For ZnIn2S4 (spinel), the strain along [111] under uniaxial stress was sought at which the uniaxial stress equalled -1.7 GPa to within 0.2 GPa. All runs used LDA in VASP 6.6.1. Only the settings -1.6, -0.8, +0.8 and +1.6 % were available for runs.

The starting point was -0.8 %. The result was -0.9 GPa.
Because more stretching needs more tensile stress, and because the value so far was too high, the search continued with -1.6 %. This run gave -1.8 GPa.
This satisfied the target value, -1.7 GPa, within the tolerance. The search was stopped after two runs.